We search 9 crystals of three elements for a formation energy of −0.933 eV/atom, within 0.070 eV/atom, calculating one candidate after another with SevenNet-l3i5+D3(BJ) as implemented in SevenNet 0.13.0.

The volume per atom of every candidate is already known from earlier calculations. The table below collects these values.

\begin{tabular}{lrr}
\hline
candidate & structure & volume per atom (Å³) \\
\hline
CdSnO3 & R32 & 13.3 \\
Mg5CdTe6 & Cm & 33.3 \\
GaAlN2 & Pmn2\_1 & 10.9 \\
Ga7InSe8 & Cm & 25.1 \\
MgZn3S4 & Pmn2\_1 & 20.2 \\
Ba3PbO4 & Amm2 & 21.0 \\
LiNbO3 & R-3c & 10.9 \\
LaAlO3 & I4/mcm & 10.9 \\
SiGeO4 & P2\_1 & 15.2 \\
\hline
\end{tabular}

Earlier work on crystals of three elements suggests a helpful rule for them: where the volume per atom is larger, the formation energy is mostly higher as well. This guides the choice.

1. Starting with LiNbO3, the calculation gives −2.483 eV/atom.
2. The last result is too low, which points to a crystal with a larger volume per atom. For Ga7InSe8, with 25.1 Å³, we get −0.545 eV/atom.
3. The last two results, joined by a straight line, suggest a volume per atom of about 22.3 Å³. The closest remaining match is Ba3PbO4, with 21.0 Å³, giving −2.283 eV/atom.

Where does this leave the search? Judging by the results and the rule used to choose candidates, the wanted volume per atom lies between 21.0 Å³ and 25.1 Å³. None of the remaining candidates sits in that window, so the search ends after three runs. The best we found was −0.545 eV/atom for Ga7InSe8.